## A search over pressure for a chosen lattice parameter a of HgPbTe2 (R-3m)

For HgPbTe2 (R-3m), the question was at which pressure its lattice parameter a would equal 4.4647 Å, to within 0.0060 Å. Runs with PET-OMat-S in UPET were made to answer it. Only the settings 0, 1, 2 and 4 GPa were available for the runs.

Starting at 1 GPa, the first result was 4.4948 Å. The value so far was too high. Since pressure usually shortens the lattice parameters, the next run used 4 GPa, which gave 4.4109 Å. A linear estimate from the last two runs put the target at about 2.1 GPa, so the next run was made at the nearest available setting, 2 GPa. It gave 4.4652 Å. The search was complete after three runs, with 4.4652 Å at 2 GPa meeting the target of 4.4647 Å.